Matching a target mean nearest-neighbour distance within a set of crystals that contain germanium

Objective: one of 16 crystals that contain germanium with a mean nearest-neighbour distance of 2.581 Å, to within 0.040 Å. Method: PBE in VASP 6.6.1, one candidate per run. Known values of mean atomic mass for all candidates are as follows.

| candidate | structure | mean atomic mass (u) |
|---|---|---|
| Si7Ge2Sn | R3m | 46.1 |
| Li2GeTeO6 | R3 | 31.0 |
| Si5Ge7 | P3m1 | 54.1 |
| ZrCo6Ge6 | P6/mmm | 67.7 |
| Si5Ge2C3 | I-4m2 | 32.2 |
| HfSi2Ge3 | P3m1 | 75.4 |
| LaGePb | P-6m2 | 139.6 |
| Si2Ge3SnN8 | P1 | 36.1 |
| CrGeTe2 | P-3m1 | 95.0 |
| In2Ge2Te4S | Cm | 101.9 |
| BaCu2GeO4 | P-3m1 | 50.1 |
| Zr3GeO8 | Cmmm | 39.5 |
| GeSn | Fmmm | 95.7 |
| Hf2GeSnO8 | Immm | 56.4 |
| LaNi2Ge2 | I4/mmm | 80.3 |
| Fe5NiGeSn | Amm2 | 66.2 |

For crystals that contain germanium, a larger mean nearest-neighbour distance is mostly found together with a higher mean atomic mass, according to earlier results. Candidates are chosen accordingly. For LaGePb, the first candidate, the calculated mean nearest-neighbour distance is 3.054 Å. This is above the target, so the next candidate has a lower mean atomic mass: In2Ge2Te4S, with a mean atomic mass of 101.9 u. It gives 2.752 Å. Linear estimate: mean atomic mass of about 80.6 u. Among the remaining candidates, LaNi2Ge2 (80.3 u) is nearest and yields 2.570 Å. With this result, the crystal matching the target of 2.581 Å is found.